**Reaching a chosen band gap in NaGaSi2O6 (C2/c) by adjusting strain along [010] under uniaxial stress**

For NaGaSi2O6 (C2/c), we search for the strain along [010] under uniaxial stress that yields a band gap of 4.06 eV, allowing a deviation of 0.01 eV. Each trial is a calculation with PBE in VASP 6.6.1. In answering it, we can draw only on calculations at 0, +0.75, +1.5 and +2.25 %, the settings at which runs are possible.

At 0 %, the initial run gives a value of 4.15 eV. With the first setting at the end of the range giving a value that is too high, there is only one direction left in which to look. The search therefore continues with +1.5 %, which yields 4.10 eV. Drawing a straight line through the two latest results, we expect the target near +2.70 %. We therefore run at +2.25 %, the closest setting available, and obtain 4.06 eV. The run at +2.25 % gives 4.06 eV, which meets the target of 4.06 eV. In total, three runs were needed.